At which pressure does the mean nearest-neighbour distance of AlIr (CsCl type) reach 2.597 Å, within 0.001 Å? Calculations with optB88-vdW in SIESTA can answer this. Runs were possible at a fixed set of settings only. These were 0, 2, 4 and 8 GPa.

A first calculation at 0 GPa gives 2.625 Å. The search tries 2 GPa next and gets 2.617 Å. The reason for this choice is simple. The value was too high, and pressure usually brings the atoms closer together. A straight line through the last two runs hits the target at about 7.0 GPa. The nearest available setting is 8 GPa. It gives 2.597 Å. This is close enough to the target of 2.597 Å. The search stops after three runs.

The following table gathers the runs described above, in the order they were done.

```
pressure (GPa)  mean nearest-neighbour distance (Å)
0                                             2.625
2                                             2.617
8                                             2.597
```